Among 10 crystals that contain oxygen, is there one whose band gap comes to 4.944 eV, within 0.200 eV? The band gap of each candidate is worked out in turn, using HSE06 in VASP. Before any of these values were calculated, the structures were relaxed using PBE.

For every candidate, the mean atomic mass is known in advance:

```
candidate	mean atomic mass (u)
LaMg2TaO6 (C2/m)	46.4
Bi4PIO4 (C2/m)	105.8
LaSc2BiO6 (R32)	53.4
Ca2TiSnO6 (R3m)	34.3
Sr2TiRuO6 (I4/m)	42.0
BaSrSnPbO6 (P3m1)	64.7
InCuO2 (P6_3/mmc)	52.6
Ag2O (Pn-3m)	77.2
AlInCu2O4 (P2/m)	41.6
TiSiO4 (F222)	23.3
```

Earlier results for crystals that contain oxygen show that those with a higher mean atomic mass mostly have a smaller band gap, which helps to guide the choice. The search opens with Sr2TiRuO6, and the result is 0.000 eV. The last result is too low. Going to a lower mean atomic mass means TiSiO4, with 23.3 u, and its result is 5.340 eV. A straight line through the last two points suggests a mean atomic mass near 24.7 u. Of those left, Ca2TiSnO6 (34.3 u) comes closest, and yields 4.603 eV. Here the search runs out of candidates. The guiding rule and the figures gathered over three runs suggest that the crystal in question ought to have a mean atomic mass between 23.3 u and 34.3 u. None of the untried crystals falls within those bounds, however. The best result remains that of Ca2TiSnO6, at 4.603 eV.